At which biaxial strain in the (001) plane does the in-plane stress of ZrHfO4 (P2_1/m) reach -5.08 GPa? A deviation of 0.50 GPa is allowed. The runs use PBEsol in VASP. The settings at which a calculation may be performed are restricted to -1.6, -0.8, +0.8 and +1.6 %.

The first run is at +0.8 %. It gives 2.32 GPa.
So far the result was too high. It is known that more stretching needs more tensile stress. That pointed to -0.8 % as the next setting. The run gave -2.55 GPa.
The last two runs give a straight line. That line hits the target at roughly -1.63 %. So the next run is at -1.6 %. It yields -5.34 GPa.
The target is met within the tolerance. That ends the search after three runs.